Search for the pressure that brings the band gap of MgZn3O4 (Pm) to 1.379 eV, within 0.006 eV. The values are calculated with PBE in Quantum ESPRESSO. The calculations can be done at 0, 2, 4, 6 and 8 GPa and at no other setting.

A first calculation at 0 GPa yields 1.287 eV. The first run used a setting at one end of the range. Its result was too low. Only settings on one side remain. The next run uses 4 GPa and gives 1.349 eV.

By a linear estimate the target lies near 5.9 GPa. The nearest setting available is 6 GPa. Result: 1.378 eV. The target was 1.379 eV. This result is within the tolerance, so the search ends.

For reference, all runs are shown below in order of execution.

\begin{tabular}{lr}
\hline
pressure (GPa) & band gap (eV) \\
\hline
0 & 1.287 \\
4 & 1.349 \\
6 & 1.378 \\
\hline
\end{tabular}